Crystals of three elements: selection by transverse speed of sound

Among 14 crystals of three elements, a crystal with a transverse speed of sound of 2.51 km/s, to within 0.10 km/s, was sought. Candidates were calculated one after another with MACE-MPA-0, using MACE 0.3.16.

Values of the volume per atom for each candidate were available from earlier calculations and are listed in the following table.

| candidate | structure | volume per atom (Å³) |
|---|---|---|
| NbPO5 | P4/nmm | 12.81 |
| KMg9Co2 | P6/mmm | 23.84 |
| TaNbP2 | Imm2 | 15.48 |
| Fe3Co2Pt | P4/mmm | 12.54 |
| Co3CuAg2 | P3m1 | 13.70 |
| Cu2SO | P-4m2 | 13.95 |
| TiRuTe | half-Heusler | 19.53 |
| MgGeN2 | P3m1 | 12.50 |
| ZrVSi4 | P2 | 14.53 |
| Nb3AlC2 | P6_3/mmc | 13.66 |
| Ru4Si3Ge | R3 | 13.55 |
| La2MgPb | P6_3/mmc | 31.75 |
| Sc4GaN5 | I4/m | 11.12 |
| CaZn6O7 | Imm2 | 13.09 |

Earlier results for crystals of three elements showed that those with a larger volume per atom mostly had a lower transverse speed of sound, and this guided the choice of candidates.

Starting with Sc4GaN5, the calculation gave 5.25 km/s. The value lay above the target, so the search moved to a larger volume per atom. For KMg9Co2, with 23.84 Å³, the calculation gave 2.37 km/s. The value lay below the target, so the search moved to a smaller volume per atom. For TaNbP2, with 15.48 Å³, the calculation gave 3.69 km/s. To lower the result, a candidate with a larger volume per atom was selected, namely TiRuTe (19.53 Å³). It gave 2.54 km/s. The search concluded with TiRuTe, whose value of 2.54 km/s met the target.